# Finding the pressure at which Li2TaSbO6 (R3) reaches a target change in volume per atom

Calculations with MACE-MPA-0 in MACE 0.3.16 are used to determine the pressure at which the change in volume per atom of Li2TaSbO6 (R3) equals -6.02 %, within a tolerance of 0.30 %. Only the settings 3, 6, 9 and 12 GPa can be used in the calculations.

A first calculation is made at 3 GPa. The result is -2.33 %.

An initial value above the target, obtained at the limit of the range, left settings on only one side to try. Next was 6 GPa: -4.39 %.

From the last two runs, a linear estimate gives about 8.4 GPa. The next run is made at 9 GPa, the setting closest to it, with the result -6.21 %.

This result lies within the tolerance of the target, and the search ends here.